Adjusting pressure to reach a target band gap in BaF2 (fluorite)

For BaF2 (fluorite), the question is which pressure gives a band gap of 7.439 eV, with a tolerance of 0.030 eV. The runs use PBEsol+D3 in SIESTA. Calculations are available only at 0, 4, 8 and 12 GPa.

The search begins at 0 GPa, which gives 6.892 eV. At the first setting, which lies at the edge of the range, the value was too low. The search continues on the only side left, with 8 GPa, and the result is 7.288 eV.

A straight line through the last two runs reaches the target at about 11.1 GPa. The nearest available setting is 12 GPa, which gives 7.433 eV. This meets the target of 7.439 eV within the tolerance, which ends the search.